A search over the share of Pd replaced by Au for a target mean nearest-neighbour distance in Pd (fcc)

The aim is a mean nearest-neighbour distance of 2.8522 Å for Pd (fcc), within 0.0070 Å, by changing the share of Pd replaced by Au. Each setting was calculated with PBEsol, using Quantum ESPRESSO. One thing to be aware of is that the setting cannot be varied freely. Runs are possible at 0, 25, 50, 75 and 100 % and at no other values.

I started at 100 %, which gives 2.8847 Å. Starting at an extreme setting has a useful consequence here: the value was too high, so every remaining candidate lies on the same side. The next run used 75 % and returned 2.8482 Å. That is close enough to 2.8522 Å, so no further runs were needed. To hit 2.8522 Å exactly, interpolation between the runs suggests a setting near 77.7 %.